**Dependence of the volume per atom of AlGaInP3 (Imm2) on biaxial strain in the (001) plane**

The search determines the biaxial strain in the (001) plane at which the volume per atom of AlGaInP3 (Imm2) reaches 22.24 Å³ to within 0.04 Å³, using MACE-MPA-0 calculations in MACE. Values exist only at -2, -1, 0, +1 and +2 %, with no intermediate settings.

The search starts at 0 %, with 22.65 Å³. With the current value too high, the search moves to -1 %, because stretching a crystal usually gives it more volume. This setting gives 22.46 Å³.

A linear estimate places the target at about -2.2 %. The run at the nearest setting, -2 %, yields 22.25 Å³. The result matches the target of 22.24 Å³ within the tolerance, so the search ends after three runs.